# A search among crystals of four elements for a given mean nearest-neighbour distance

We ask which of 12 crystals of four elements has a mean nearest-neighbour distance of 2.72 Å, within 0.02 Å, and calculate the mean nearest-neighbour distance one candidate at a time with MACE-MPA-0 in MACE.

Each candidate comes with a known mean atomic mass, listed below.

```
candidate    structure  mean atomic mass (u)
SrLi2Nb2Se7     I4/mmm                  70.0
AlCd2AgTe4        Pmm2                 108.8
HfTiNbN3          Imm2                  60.2
HfTi4V2N7          R3m                  40.7
LaSc2BiO6        I-42m                  53.4
TiSiN2O           P2_1                  24.0
Al3In3As4P2       C222                  65.6
Zn4TeSeS2         Pmm2                  66.5
TiAlNiCu          P4mm                  49.3
Li6S2ICl        P4/mmm                  26.8
NaNdZr2O6        Fm-3m                  44.6
BaCaZr2O6         Pmm2                  45.6
```

The search draws on earlier results for crystals of four elements, in which the mean nearest-neighbour distance is mostly larger where the mean atomic mass is higher.

1. Our first calculation, on LaSc2BiO6, returns 2.16 Å.
2. The value falls short, so we move to AlCd2AgTe4, with a higher mean atomic mass of 108.8 u. It returns 2.72 Å.

That matches the target of 2.72 Å, and the search stops after two runs.